Out of 14 mercury-doped crystals, the search looks for one with a substitution energy of 0.796 eV ± 0.090 eV. Each candidate is calculated in turn with PET-OMat-S in UPET. Each candidate's distance to the site's neighbours has already been calculated. The values are given in the table below.

```
candidate	crystal structure	defect	mean distance to neighbours (Å)
AlIn2As3	Imm2	Hg-doped, cell of 30 atoms	2.6623
CdSiAs2	I-42d	Hg-doped, cell of 40 atoms	2.6855
AlB2P3	Cmc2_1	Hg-doped, cell of 72 atoms	2.4766
Ga3InP4	R3m	Hg-doped, +3% biaxial strain in the (0001) plane, cell of 32 atoms	2.5457
VGaC2	Cm	Hg-doped, cell of 40 atoms	2.3019
Ga3InCu4O8	P2/m	Hg-doped, cell of 32 atoms	2.0873
InPt5As	P4/mmm	Hg-doped, cell of 28 atoms	2.8994
BaMg2Al2	Cm	Hg-doped, cell of 30 atoms	2.9165
AlBSb2	R3m	Hg-doped, cell of 28 atoms	2.7331
Al2GaInSb4	Pm	Hg-doped, cell of 32 atoms	2.8206
InTe	–	Hg-doped, sheet, cell of 36 atoms	2.8917
TiNbAlC	P-6m2	Hg-doped, cell of 32 atoms	3.0204
MgCu2GeTe4	I-42m	Hg-doped, cell of 40 atoms	2.8599
SrAlGaS4	P4/nbm	Hg-doped, cell of 28 atoms	2.5392
```

The choice of candidate is guided by earlier results for mercury-doped crystals: where the distance to the site's neighbours is larger, the substitution energy is mostly lower.

Hg-doped VGaC2 is taken first. Its substitution energy comes out as 2.629 eV.

To bring the result down, a crystal with a larger distance to the site's neighbours is chosen, namely Hg-doped AlBSb2 at 2.7331 Å, and it yields 0.836 eV.

After two runs, Hg-doped AlBSb2 is found to meet the target, with 0.836 eV.